The question addressed here is at which strain along [110] under uniaxial stress the volume per atom of Ba4Ti5PbO15 (P4/mmm) comes to 12.905 Å³ within 0.005 Å³. Calculations with PBE in VASP provide the answer. Calculations are available only at the settings -1.5, -1, -0.5 and 0 %.

Starting at −1.5 %, the calculation returns 12.805 Å³.

Physical reasoning fixes the next step. The present value is too low, and stretching a crystal usually gives it more volume, so the search continues with −1 %, giving 12.838 Å³.

The last two runs, joined by a straight line, point to roughly +0.02 %. At 0 %, the closest setting that can be used, the result is 12.907 Å³.

The setting 0 % satisfies the target, giving 12.907 Å³. In total, three runs were made.